Searching among crystals of the CsCl type for a given bulk modulus

Among 11 crystals of the CsCl type, the search is for a crystal with a bulk modulus of 53.43 GPa, within 9.00 GPa, and the candidates are taken one by one and calculated with PBEsol using VASP 6.6.1.

As a starting point, the table below collects the mean nearest-neighbour distance of each candidate, as obtained in earlier calculations.

```
candidate  mean nearest-neighbour distance (Å)
VMo                                       2.63
MgHg                                      2.98
NiSi                                      2.43
PtSi                                      2.64
NaHg                                      3.16
ScIr                                      2.76
RuGe                                      2.60
CsH                                       3.23
SrCd                                      3.45
GdIn                                      3.24
TiCu                                      2.63
```

Earlier results for crystals of the CsCl type show that those with a larger mean nearest-neighbour distance mostly have a lower bulk modulus, and this trend guides the choice of candidates. The first candidate is ScIr, and its bulk modulus is calculated to be 184.09 GPa. Because the value exceeds the target, GdIn is tried next, since its mean nearest-neighbour distance of 3.24 Å is larger. It returns 59.49 GPa. It follows that this is the crystal being looked for, found after two runs.